# Crystals of space group Pm that contain silicon with a specified mean nearest-neighbour distance

Among 12 crystals of space group Pm that contain silicon, a crystal is sought whose mean nearest-neighbour distance is 2.387 Å ± 0.020 Å. Candidates are calculated one by one with PBEsol in VASP.

The following table gives the known mean atomic mass of all candidates.

| candidate | mean atomic mass (u) |
|---|---|
| CoPd4PtSiGe2 | 94.78 |
| HfNb2NiSi4 | 66.92 |
| Zr3VRuMoSi3 | 67.32 |
| Si2SnPbO8 | 42.51 |
| ZrPt4MoSi6 | 94.67 |
| HfTi2Ni2Si3 | 59.48 |
| Ti3CoSi4 | 39.36 |
| TaPt7Si8 | 110.70 |
| Si7Ge3PbC5 | 42.61 |
| Ti3Co2Pt2Si | 84.96 |
| ZrTaPd2Si4 | 74.67 |
| Mo2SiGe3 | 72.98 |

In earlier results for crystals of space group Pm that contain silicon, the mean nearest-neighbour distance mostly rises with the mean atomic mass: a higher mean atomic mass goes with a larger mean nearest-neighbour distance. The candidates are chosen accordingly.

Mo2SiGe3 is calculated first. Its mean nearest-neighbour distance is 2.556 Å.

Too high. Next: HfTi2Ni2Si3, with a lower mean atomic mass (59.48 u). Result: 2.371 Å.

This is the crystal sought. The search is complete after two runs.